Which of 13 crystals of space group Cm has a band gap of 2.52 eV, within 0.10 eV? We calculated the band gap for one candidate at a time with revPBE in SIESTA. All structures were relaxed with PBEsol before these calculations. For all candidates the mean atomic mass is already available:

```
candidate  mean atomic mass (u)
ZrCu                         77
Si3C2                        22
Sn4Se3S5                     73
Al2SiGeO7                    24
Al2GaInO6                    33
In2SiGeO7                    40
AlB2N3                       15
In3Ag5S4                     84
Pt2SiGe3                    106
ScGa4InN6                    44
Y2Sc2AlN5                    36
SiGe3Pb2                    110
Ga2SiGeO7                    32
```

Among earlier results for crystals of space group Cm, those with a higher mean atomic mass mostly have a smaller band gap, which guides the choice here. The search starts with Pt2SiGe3, giving 0.00 eV. Too low. A lower mean atomic mass should help, so In2SiGeO7 (40 u) comes next, giving 2.56 eV. This meets the target of 2.52 eV, so it is the crystal in question.